Here the aim is to find, among 10 crystals that contain aluminium, one with a volume per atom of 9.92 Å³, within 0.50 Å³. The calculations use LDA in CP2K and cover one candidate at a time.

For each candidate, the known mean atomic mass is listed below.

| candidate | structure | mean atomic mass (u) |
|---|---|---|
| MgAlGaSe4 | I-4 | 62.4 |
| AlGa2B3N6 | P3m1 | 23.6 |
| Al2Mo | antifluorite | 50.0 |
| Al3GaAs3P | Pmm2 | 50.8 |
| Al3CoCu | P3m1 | 40.7 |
| Y2ScAlO6 | R-3 | 34.6 |
| ZrAl3 | I4/mmm | 43.0 |
| YAl2Ga2InSb6 | Cm | 94.0 |
| AlB3P4 | Imm2 | 22.9 |
| AlP | rock salt | 29.0 |

The choice is guided by earlier results. For crystals that contain aluminium, those with a higher mean atomic mass mostly show a larger volume per atom.

MgAlGaSe4 is the first candidate. Its volume per atom is 24.27 Å³. Since this is too high, AlGa2B3N6 is chosen next. Its mean atomic mass, 23.6 u, is lower. It gives 9.73 Å³. That matches the target. No further crystal needs to be checked.